Screening crystals of space group P-3m1 that contain tin by c-axis phonon-limited resistivity at 300 K

Question: which of 13 crystals of space group P-3m1 that contain tin has a c-axis phonon-limited resistivity at 300 K of 11.19 μΩ cm, within 0.40 μΩ cm? We calculate the c-axis phonon-limited resistivity at 300 K one candidate at a time, using PBEsol in the unnamed code.

The table below shows the Fermi velocity for each candidate. These values come from earlier calculations.

```
candidate  mean Fermi velocity (×10⁵ m/s)
AgAuSn2                             10.49
Ag3Sn                               11.12
AgPdSn2                              9.90
NiCuSn2                              8.65
NiAuSn2                              7.49
CoAuSn2                              6.10
PdPtSn2                              8.98
CuPdSn2                             10.11
CuAuSn2                             11.32
CuAgSn2                             10.71
NiPdSn2                              7.51
NiAgSn2                              7.98
Ag2AuSn                             11.22
```

In earlier results for crystals of space group P-3m1 that contain tin, candidates whose Fermi velocity is higher mostly have a c-axis phonon-limited resistivity at 300 K that is lower. We rely on this when choosing. The search begins with AgPdSn2, which gives 16.49 μΩ cm. Too high. We move to a higher Fermi velocity and try Ag2AuSn (11.22 ×10⁵ m/s). The result is 10.11 μΩ cm. The last two results suggest, by a straight line, a Fermi velocity of about 11.00 ×10⁵ m/s. Among those left, Ag3Sn is nearest with 11.12 ×10⁵ m/s. It yields 7.17 μΩ cm. Ag3Sn went the wrong way. The Fermi velocity alone does not decide the outcome. Since the value is too low, we look for a lower Fermi velocity. CuPdSn2 has 10.11 ×10⁵ m/s. It gives 12.11 μΩ cm. A straight line through the last two points hits the target near a Fermi velocity of 10.30 ×10⁵ m/s. The best remaining match is AgAuSn2, at 10.49 ×10⁵ m/s. Its result is 15.16 μΩ cm. The result for AgAuSn2 does not follow the trend. The Fermi velocity is not the only thing that counts. Since the value is too high, we look for a higher Fermi velocity. CuAgSn2 has 10.71 ×10⁵ m/s. It gives 11.11 μΩ cm. The result is close enough to the target. So this crystal is the one we wanted.